## Selecting from antimony-doped crystals by maximum gap near the Fermi level

Among 10 antimony-doped crystals, we look for a maximum gap near the Fermi level of 1.16 eV, allowing 0.10 eV. Candidates are calculated one after another with HSE06 in the unnamed code.

The table below lists the distance to the site's neighbours for every candidate, taken from earlier calculations.

| candidate | crystal structure | defect | mean distance to neighbours (Å) |
|---|---|---|---|
| Cd3Hg2SeS4 | I-4m2 | Sb-doped, cell of 30 atoms | 2.6412 |
| In4CuAg3Te8 | P-4 | Sb-doped, cell of 32 atoms | 2.7353 |
| HgZnTe2 | I-42d | Sb-doped, cell of 32 atoms | 2.6865 |
| Sc4C3 | I-43d | Sb-doped, cell of 28 atoms | 2.1818 |
| La2MgGeO6 | R-3 | Sb-doped, cell of 70 atoms | 2.0712 |
| MgSiN2 | Pna2_1 | Sb-doped, cell of 32 atoms | 2.3972 |
| CuInS2 | I-42d | Sb-doped, cell of 32 atoms | 2.6359 |
| Ta2O5 | C2/c | Sb-doped, cell of 28 atoms | 1.9815 |
| CaP | P-62m | Sb-doped, cell of 72 atoms | 2.5786 |
| ZnS | P6_3mc | Sb-doped, cell of 36 atoms | 2.7597 |

Among antimony-doped crystals, a larger distance to the site's neighbours has mostly gone with a smaller maximum gap near the Fermi level in earlier results. We use this to pick candidates.

1. The first candidate is Sb-doped In4CuAg3Te8, with a maximum gap near the Fermi level of 0.69 eV.
2. The result is below the target. Next is Sb-doped Cd3Hg2SeS4, with a smaller distance to the site's neighbours of 2.6412 Å, giving 0.96 eV.
3. A linear estimate from the last two points suggests a distance to the site's neighbours near 2.5715 Å. Of those left, Sb-doped CaP, at 2.5786 Å, comes closest and yields 0.98 eV.
4. A straight line through the last two results puts the target at a distance to the site's neighbours of about 2.0152 Å. The closest remaining candidate is Sb-doped Ta2O5 (1.9815 Å), which gives 4.58 eV.
5. To bring the value down, the search moves to a larger distance to the site's neighbours and takes Sb-doped MgSiN2 (2.3972 Å), which gives 1.21 eV.

That matches the target of 1.16 eV, so this is the crystal sought.